Which of 14 crystals that contain tantalum has a formation energy within 0.10 eV/atom of -2.38 eV/atom? Candidates are calculated one by one with PBE in GPAW 26.7.0. The table lists the mean nearest-neighbour distance of each candidate, taken from earlier calculations.

| candidate | structure | mean nearest-neighbour distance (Å) |
|---|---|---|
| HfTaC2 | R-3m | 2.2659 |
| TaNbWC3 | P3m1 | 2.2087 |
| Ta2O5 | Pmmn | 1.9267 |
| TaVO5 | I4mm | 1.8171 |
| TiTa3B4 | Pm-3m | 2.2920 |
| TaCrO4 | Cmmm | 1.9967 |
| TaGa | Cmmm | 2.7794 |
| Ba2ScTaO6 | Pmm2 | 2.1755 |
| Ta2NbWS8 | P2/m | 2.4227 |
| TaNbS5 | I4mm | 2.3322 |
| TaMo | CsCl type | 2.7975 |
| KNaTaNbO6 | F-43m | 2.1633 |
| TaAgIr2 | Heusler | 2.7476 |
| TaNb2Ge6 | C222 | 2.6842 |

The choice is guided by earlier results for crystals that contain tantalum: a higher formation energy is mostly found where the mean nearest-neighbour distance is larger.

The search starts with Ta2O5, which gives -2.81 eV/atom.

To bring the value up, TaCrO4 is calculated next, with a larger mean nearest-neighbour distance of 1.9967 Å. It yields -2.43 eV/atom.

This crystal meets the target, which ends the search.